To locate the biaxial strain in the (001) plane giving a volume per atom of 31.015 Å³ (within 0.030 Å³) for BaCuTe2 (P4/nmm), a series of PET-MAD-S 1.6 calculations was run in UPET 0.3.1. The grid of settings comprised -0.5, 0, +0.5 and +1 % only.

At +1 %, the initial calculation yielded 31.186 Å³.

The result was too high. It is known that stretching a crystal usually gives it more volume. The search therefore moved to +0.5 %, and this run gave 30.999 Å³.

This was within the tolerance, and the search ended.

Interpolation between the runs placed exactly 31.015 Å³ at about +0.543 %.